Among 12 silicon-doped crystals, which one reaches a substitution energy of 5.0 eV, to within 0.2 eV? Candidates are calculated one by one with MACE-MPA-0 in MACE. The change in volume per atom of each candidate is known from earlier calculations and is listed below.

| candidate | crystal structure | defect | change in volume (%) |
|---|---|---|---|
| AlIn4Sb5 | Cm | Si-doped, cell of 30 atoms | -1.50 |
| Sc3Ga2InN6 | Cm | Si-doped, cell of 48 atoms | -1.23 |
| ZrAs | P6_3/mmc | Si-doped, cell of 32 atoms | -0.05 |
| MgSe | wurtzite | Si-doped, cell of 72 atoms | 0.52 |
| CuIrGeS4 | Imma | Si-doped, cell of 28 atoms | -1.26 |
| TaCr3CN3 | P3m1 | Si-doped, cell of 32 atoms | 2.37 |
| YSc4N5 | R-3m | Si-doped, cell of 30 atoms | 3.90 |
| Al4Sb3P | Pmm2 | Si-doped, +2% biaxial strain in the (001) plane, cell of 32 atoms | 0.63 |
| InGaZnO4 | R3m | Si-doped, cell of 28 atoms | -1.35 |
| GaIn3As2P2 | P-4m2 | Si-doped, cell of 32 atoms | -0.57 |
| ScInCu2O4 | P2/m | Si-doped, cell of 32 atoms | -5.05 |
| Sc2AlN3 | P-3m1 | Si-doped, cell of 24 atoms | -1.13 |

Among silicon-doped crystals, the change in volume per atom and the substitution energy have mostly risen together in earlier results: where the change in volume per atom is larger, the substitution energy is usually higher. The search uses this as a guide.

The calculation for Si-doped InGaZnO4, the first candidate, gives -1.4 eV.

The value falls short, so I move to Si-doped YSc4N5, where the change in volume per atom is larger (3.90 %). It gives 5.1 eV.

So this is the crystal that fits the target of 5.0 eV. The search ends after two runs.